For Sb (R-3m), the biaxial strain in the (11-20) plane was sought at which the density equalled 6.57 g/cm³ to within 0.01 g/cm³. The density was calculated with PBEsol using VASP. The calculations were restricted to 0, +0.75, +1.5 and +2.25 %, and no other settings were available.

A first calculation was carried out at 0 % and gave 6.77 g/cm³. The current value was too high, and because stretching a crystal usually lowers its density, the search turned to the side this implied. At +1.5 % the result was 6.63 g/cm³. Drawing a straight line through the two most recent results gave an estimate of about +2.14 %. At +2.25 %, the nearest setting available, the value was 6.57 g/cm³. The value was within the tolerance, so the search concluded after three runs.